Selecting from films that contain tellurium by ionisation energy

The question here is which of 8 films that contain tellurium has an ionisation energy of 4.8 eV, within 0.1 eV. The ionisation energy is calculated for one candidate at a time with PBE+D3(BJ) in VASP. A prior relaxation with PBE provided the crystal structures on which these calculations are based. As a starting point, the workflow draws on earlier calculations of the band gap, listed here for every candidate.

| candidate | crystal structure | film | band gap (eV) |
|---|---|---|---|
| Zn3TeSeS(010) | Cm | 4.1 Å | 2.53 |
| Cd2TeSe(11-20) | P3m1 | 9.1 Å | 1.48 |
| SrCaTeS(11-20) | R3m | 8.8 Å | 2.03 |
| CdSnTe3(11-20) | R3m | 8.7 Å | 0.76 |
| ZnHgTeSe(11-20) | R3m | 8.8 Å | 1.05 |
| AlCuTe2(110) | I-42d | 8.6 Å | 0.99 |
| Bi2TeO2(101) | I4/mmm | 11.5 Å | 0.57 |
| CdTe(110) | zinc blende | 4.7 Å | 1.95 |

Since, among films that contain tellurium, the ionisation energy has mostly been higher where the band gap is larger, the workflow takes this into account when choosing the next candidate.

Beginning with Zn3TeSeS(010), the workflow obtains an ionisation energy of 5.8 eV. Since the result lies above the target, a crystal with a smaller band gap is taken next: Cd2TeSe(11-20), at 1.48 eV, which gives 5.6 eV. This is too high, so the next candidate should have a smaller band gap. The choice is CdSnTe3(11-20), whose band gap is 0.76 eV, and it gives 4.8 eV. The calculation for CdSnTe3(11-20) gives 4.8 eV, which meets the target. In total, three runs were needed.